# Matching a target surface energy within a set of films with (10-10) faces

Here the aim was a surface energy of 0.82 J/m², within 0.10 J/m², among 11 films with (10-10) faces. Each candidate was calculated in turn at the PBEsol level in GPAW. Below, the candidates are listed together with their mean nearest-neighbour distance, taken from earlier calculations.

\begin{tabular}{lrrr}
\hline
candidate & crystal structure & film & mean nearest-neighbour distance (Å) \\
\hline
Li2Mg3Au(10-10) & P-3m1 & 4.0 Å & 2.79 \\
TiTa2C3(10-10) & P-3m1 & 10.8 Å & 2.08 \\
Ru2B3(10-10) & P6\_3/mmc & 5.0 Å & 1.97 \\
Li5Mg(10-10) & P-62m & 9.1 Å & 2.99 \\
ZnAl2(10-10) & CdI2 type & 7.3 Å & 2.66 \\
Ru(10-10) & hcp & 11.6 Å & 2.61 \\
ZnS(10-10) & P6\_3mc & 4.4 Å & 2.18 \\
GaAs(10-10) & wurtzite & 13.8 Å & 2.44 \\
YAgSi(10-10) & P-62m & 12.0 Å & 2.73 \\
CdPb2SeS2(10-10) & P-3m1 & 14.2 Å & 2.73 \\
NbW2(10-10) & P-3m1 & 3.9 Å & 2.48 \\
\hline
\end{tabular}

Earlier results for films with (10-10) faces show that those with a larger mean nearest-neighbour distance mostly have a lower surface energy, and this trend guided the choice of candidates.

With TiTa2C3(10-10) as the first candidate, the surface energy is 4.14 J/m². With the value above the target, we turned to Li2Mg3Au(10-10), whose mean nearest-neighbour distance is larger at 2.79 Å, giving 0.82 J/m². Accordingly, this is the crystal being sought, found after two runs.